Target: a density of 4.431 g/cm³ for Mg3Zn5O8 (Imm2), to within 0.006 g/cm³, by varying the biaxial strain in the (010) plane. Calculations were done with rigid-ion Morse in LAMMPS 22 Jul 2025. Calculations can only be run at the following settings: -0.75, 0, +0.75 and +1.5 %.

At 0 % the result is 4.447 g/cm³. Stretching a crystal usually lowers its density, as is well established. With the value too high, the search moves to +1.5 % and obtains 4.389 g/cm³.

The last two points, joined by a straight line, meet the target at about +0.41 %. We used +0.75 %, the nearest setting, which gives 4.418 g/cm³. No setting meets the tolerance. The target of 4.431 g/cm³ lies between the results for the neighbouring settings 0 % and +0.75 %, but neither is close enough. The closer is +0.75 %, at 4.418 g/cm³. A straight line between the two results reaches the target at about +0.41 %.

Every run mentioned above appears in the table that follows, listed in order of calculation.

| strain (%) | density (g/cm³) |
|---|---|
| 0 | 4.447 |
| 1.5 | 4.389 |
| 0.75 | 4.418 |